## Tuning the density of Sr2HN (R-3m) by strain along [11-20] under uniaxial stress

At which strain along [11-20] under uniaxial stress does the density of Sr2HN (R-3m) reach 4.028 g/cm³, within 0.005 g/cm³? vdW-DF-cx calculations in SIESTA 5.4.2 answer this. The answer is limited to the computed settings, which are -1.2, 0, +1.2 and +2.4 %.

The search begins at +1.2 % with a result of 4.037 g/cm³.
The value so far is too high. Since stretching a crystal usually lowers its density, the next run uses +2.4 %, which gives 4.010 g/cm³.
Between the neighbouring settings +1.2 % and +2.4 %, the result crosses the target of 4.028 g/cm³, but both values miss the tolerance. Closest is +1.2 %, giving 4.037 g/cm³. A straight line through the two results meets the target at roughly +1.6 %.